Search over biaxial strain in the (0001) plane for a target volume per atom in Al2InN3 (P3m1)

Calculations with PET-OMat-S in UPET 0.3.1 serve to locate the biaxial strain in the (0001) plane at which Al2InN3 (P3m1) reaches a volume per atom of 11.452 Å³, within 0.040 Å³. The available settings were limited to -4.5, -3, -1.5 and 0 %.

At −1.5 %, the first run yields 12.057 Å³. So far the result is too high, and because stretching a crystal usually gives it more volume, the search moves to −4.5 %. There the calculation gives 11.477 Å³. With this value inside the tolerance, the search stops after two runs.